## HfVSe4 (Pc): matching a target mean nearest-neighbour distance by varying the biaxial strain in the (001) plane

The task was to set the biaxial strain in the (001) plane so that HfVSe4 (Pc) had a mean nearest-neighbour distance of 2.541 Å, within 0.001 Å. Calculations with SevenNet-l3i5 in SevenNet answered it. The answer had to come from runs at -0.75, 0, +0.75 and +1.5 %. Those were the only settings allowed.

We started at +1.5 %. The result was 2.546 Å. We had a value that was too high. The physics was clear: stretching a crystal usually moves its atoms apart. So 0 % came next. Its result was 2.537 Å. We drew a straight line through the last two results. It hit the target near +0.67 %. We ran the closest setting, +0.75 %, and got 2.541 Å. This was within the tolerance. The search stopped.